Among 8 crystals of space group Immm that contain selenium, we look for a bulk modulus of 46 GPa, give or take 1 GPa. The candidates are calculated one after another using r2SCAN in the unnamed plane-wave code. Earlier calculations give the formation energy of each candidate, listed below.

<table>
<tr><th>candidate</th><th>formation energy (eV/atom)</th></tr>
<tr><td>Y2Se3</td><td>−2.20</td></tr>
<tr><td>Lu2Se3</td><td>−2.09</td></tr>
<tr><td>Sn3Se2S</td><td>−0.40</td></tr>
<tr><td>In2Se3</td><td>−0.58</td></tr>
<tr><td>Al2Se3</td><td>−0.83</td></tr>
<tr><td>Ge3Se2S</td><td>−0.14</td></tr>
<tr><td>Sc2Se3</td><td>−1.96</td></tr>
<tr><td>Mg2SnSe3</td><td>−1.05</td></tr>
</table>

For crystals of space group Immm that contain selenium, earlier results suggest a simple guide: a higher formation energy usually comes with a higher bulk modulus.

First up is Sc2Se3. Its bulk modulus is 52 GPa.

With the result above the target, the next choice is Y2Se3, which has a lower formation energy of −2.20 eV/atom. Its result is 46 GPa.

With this result within the tolerance, we have found our crystal after two runs in total.